**Screening crystals that contain oxygen by band gap**

Calculations with HSE06 in the unnamed code are run on one candidate at a time to find which of 11 crystals that contain oxygen has a band gap of 3.4 eV, within 0.2 eV. The crystal structures used here had already been relaxed with r2SCAN before these calculations were run. The table below gives the mean atomic mass of each candidate, which was already known before the search began.

```
candidate          mean atomic mass (u)
TaVAl2O8 (I-4)                       34
IrO2 (Pa-3)                          75
MgAl2O4 (spinel)                     20
K2GaBO4 (F-43m)                      28
ScVO4 (I4_1/amd)                     27
Mo2O3 (R-3c)                         48
Ta2O5 (C2/c)                         63
Si3SnO8 (Immm)                       28
Sc2O3 (Pna2_1)                       28
ScIn3O6 (R3)                         49
SrYFe2O5 (P4/mmm)                    41
```

In earlier results for crystals that contain oxygen, a smaller band gap mostly appears together with a higher mean atomic mass, and the search used this relation to decide which candidates to calculate.

A first calculation, for K2GaBO4, returns 5.2 eV.

To bring the value down, the search turns to SrYFe2O5, which has a higher mean atomic mass of 41 u. Its result is 0.0 eV.

From a straight line through the previous two points, the target should correspond to a mean atomic mass of about 32 u. The candidate nearest to this is TaVAl2O8, with 34 u, which gives 3.5 eV.

That result matches the target of 3.4 eV, so this crystal is the one that was sought.